Finding a crystal with a given density of states near the Fermi level among films with (110) faces that contain nitrogen

Which of 13 films with (110) faces that contain nitrogen has a density of states near the Fermi level of 0.296 states/eV per atom, within 0.020 states/eV per atom? The density of states near the Fermi level is calculated for one candidate at a time with PBE in Quantum ESPRESSO 7.5.

Known mean nearest-neighbour distances from earlier calculations, one per candidate:

```
candidate       crystal structure                    film  mean nearest-neighbour distance (Å)
Hf2Ti3N5(110)                   –  8 Å, Hf at the surface                                2.108
ZrHfN2(110)                P4/mmm                   6.8 Å                                2.221
HfN(110)                rock salt                   4.8 Å                                2.220
Hf3TiC2N2(110)               P4mm                   6.8 Å                                2.179
Zr2HfN3(110)               I4/mmm                   6.9 Å                                2.213
ZrInCN(110)                P4/mmm                   7.0 Å                                2.243
MgHf2IN3(110)              P4/mmm                  11.2 Å                                2.304
HfTi2CN2(110)              I4/mmm                   4.4 Å                                2.101
MoN(110)                   I4/mmm                   4.0 Å                                1.968
ZrTi2N3(110)               I4/mmm                   6.6 Å                                2.083
NbMnN(110)                 I4_1md                   6.0 Å                                1.932
Zr2CN(110)                 P4/mmm                   9.3 Å                                2.238
ZrHfCN(110)                P4/mmm                   9.2 Å                                2.222
```

Among films with (110) faces that contain nitrogen, a larger mean nearest-neighbour distance has mostly gone with a lower density of states near the Fermi level in earlier results, and the search uses this.

1. For Zr2HfN3(110), the first candidate, the calculated density of states near the Fermi level is 0.362 states/eV per atom.
2. The last result is above the target, so ZrInCN(110) follows, whose mean nearest-neighbour distance of 2.243 Å is larger. It yields 0.292 states/eV per atom.

This crystal is the one that was looked for, so the search ends after two runs.